This entry looks for an elastic constant C44 of 65.6 GPa, to within 3.0 GPa, among 13 crystals that contain boron, calculating one candidate at a time with SevenNet-0 in SevenNet 0.13.0. From earlier runs, the volume per atom of each candidate is as follows.

```
candidate,volume per atom (Å³)
GaBP2 (R3m),15.63
B8AsP3N4 (R3m),8.90
AlB3As2N2 (P3m1),11.11
MnFeMo4B4 (P4/m),10.53
Al4GaBN6 (P3m1),10.04
AlB4As4N (R3m),13.35
BN (zinc blende),5.93
HfVB2 (P4/mmm),12.30
CrMoB2 (I4_1md),9.43
GaBP2 (P3m1),15.63
InBN2 (P-4m2),10.32
B2SbAs (P-4m2),16.12
TaB2 (P6/mmm),9.26
```

Within crystals that contain boron, earlier results mostly pair a larger volume per atom with a lower elastic constant C44. The selection follows this.

A first calculation on AlB4As4N returns 49.9 GPa. Since this falls short, a candidate with a smaller volume per atom is chosen: HfVB2 (12.30 Å³), which returns 51.0 GPa. The result lies below the target, so the search moves to a smaller volume per atom. AlB3As2N2, at 11.11 Å³, gives 9.2 GPa. So the rule of thumb fails for AlB3As2N2, whose result moved away from the target. Other factors besides volume per atom are at work, and the search continues. With the value too low, TaB2 comes next for its smaller volume per atom of 9.26 Å³, and it gives 68.2 GPa. Close enough to 65.6 GPa. This crystal is the one, found after four runs.